The task: find which of 15 crystals that contain germanium reaches an effective hole mass of 0.953 mₑ, within 0.100 mₑ, calculating one candidate at a time with PBEsol in GPAW.

The table lists the band gap of each candidate from earlier calculations.

| candidate | band gap (eV) |
|---|---|
| Si2GeSnO8 (P2/m) | 2.4 |
| Cs3CuGe4 (Pmmn) | 0.9 |
| K2Ge2I3Br3 (Cm) | 0.6 |
| TiGeO4 (Pmn2_1) | 1.6 |
| TiSi2Ge4SnO16 (Pmm2) | 1.6 |
| Ge2CO6 (C2) | 3.7 |
| Zn2GePb2O8 (C2/m) | 0.4 |
| ZrHf3Pt4Ge4 (P-43m) | 1.2 |
| MgZnGe2O4 (Pm) | 1.7 |
| Si7Ge (Pmm2) | 0.4 |
| AlCuGeSe4 (I-4) | 1.0 |
| GeAsO3 (Fm-3m) | 0.6 |
| Mg2Ag4Ge2Te5S3 (P1) | 0.4 |
| Hf2GeO6 (P-3m1) | 2.1 |
| Ba3GeSe4 (P4/mmm) | 1.2 |

In earlier results for crystals that contain germanium, band gap and effective hole mass mostly rise together, a larger band gap coming with a larger effective hole mass. The next candidate is chosen accordingly. Calculated first, Si2GeSnO8 gives 1.312 mₑ. This is above the target. A candidate with a smaller band gap should help, and Hf2GeO6 has one, at 2.1 eV. Its result is 0.967 mₑ. After two runs, Hf2GeO6 reaches the target with 0.967 mₑ.